The question here is simple: which biaxial strain in its plane gives WMoSe4 (single layer) an ionisation energy of 5.30 eV, to within 0.01 eV? We answer it step by step with PBEsol calculations in GPAW. Runs are possible at 0, +1, +2 and +3 %, and at no other settings in between or beyond these.

A first run at 0 % returns 5.26 eV.

As the first run was made at an end of the range and fell short, there is just one direction left to explore. Trying +2 % gives 5.35 eV.

A linear estimate from the last two runs points to about +0.9 %. The nearest setting we can use is +1 %, and it gives 5.30 eV.

This is near enough to 5.30 eV, so we stop after three runs.